**AlSb (wurtzite): adjusting biaxial strain in the (11-20) plane to reach a given strain normal to the plane**

At what biaxial strain in the (11-20) plane does the strain normal to the plane of AlSb (wurtzite) reach 1.33 %, within 0.20 %? We answer this with PBE calculations in VASP. The settings open to us are limited to -2.4, -1.2, +1.2 and +2.4 %.

A first calculation at +1.2 % yields −0.69 %. The value so far is too low. Since a crystal that is stretched in a plane usually gets thinner across it, the next run uses −2.4 %, which gives 1.70 %. Since −2.4 % and +1.2 % bracket the target, the next run is at −1.2 %, which gives 0.79 %. No available setting hits 1.33 % closely enough. It sits between the values for the neighbouring settings −2.4 % and −1.2 %, with −2.4 % the closer at 1.70 %. A linear estimate between the two reaches the target at about −1.9 %.